Search over the compressive stress along x for a target shortest interatomic distance of Ge (P6_3/mmc)

At which compressive stress along x does the shortest interatomic distance of Ge (P6_3/mmc) come to 2.493 Å, within 0.001 Å? This is determined with PBE in the unnamed code. Calculations are available for -5, -0.5, 0, 3 and 5 GPa only.

The first calculation, at 0 GPa, results in 2.490 Å. This is too low, and the direction of the required change is not known from one run, so a second run is made at 5 GPa. It gives 2.456 Å. A linear estimate from the last two runs places the target at about -0.44 GPa, so the nearest available setting, -0.5 GPa, is used. It gives 2.491 Å. The last step went the right way but not far enough, so -5 GPa, further on, is tried next. It gives 2.496 Å. No setting meets the target. The neighbouring settings -5 GPa and -0.5 GPa give results on either side of 2.493 Å, but neither lies within the tolerance. The closer of the two is -0.5 GPa, with 2.491 Å. Linear interpolation between them reaches the target at about -2.30 GPa.

All runs described above are listed below in the order in which they were made.

| stress (GPa) | shortest distance (Å) |
|---|---|
| 0 | 2.490 |
| 5 | 2.456 |
| -0.5 | 2.491 |
| -5 | 2.496 |